Calculations with r2SCAN+D3(BJ) in the unnamed plane-wave code are used to determine the strain along [010] under uniaxial stress at which ZrS3 (P2_1/m) has a density of 3.736 g/cm³, to within 0.006 g/cm³. It should be kept in mind that the calculations were restricted to -3, -1.5, 0, +1.5 and +3 %.

The first run, at -1.5 %, gives 3.767 g/cm³.
The current value is too high, and the physics offers a clear guide here: stretching a crystal usually lowers its density. Following this, the search turns to 0 %, where the value is 3.738 g/cm³.
With the result now inside the tolerance, the search ends. It required two runs in all.